This section searches 9 crystals of space group P-6m2 for a shear modulus of 128.4 GPa ± 5.0 GPa. Calculations use PET-OMAD-S in UPET, one candidate at a time. The table lists the mean nearest-neighbour distance of every candidate, taken from earlier calculations.

| candidate | mean nearest-neighbour distance (Å) |
|---|---|
| V4AsPC2 | 2.15 |
| W3MoN4 | 2.17 |
| Ti6ZnSn | 2.84 |
| Na8MgIn3Pb4 | 3.16 |
| TiAlWC | 2.27 |
| Li5Hg | 2.94 |
| InAg3Au3Sn | 2.91 |
| Zr3MoN4 | 2.21 |
| SrCa7 | 3.88 |

Trend used for selection, valid for crystals of space group P-6m2: a larger mean nearest-neighbour distance usually goes with a lower shear modulus, according to earlier results. First calculated: InAg3Au3Sn, with a shear modulus of 20.2 GPa. Too low. Next candidate with a smaller mean nearest-neighbour distance: V4AsPC2 (2.15 Å), result 132.9 GPa. This crystal fits the search, which ends after two runs.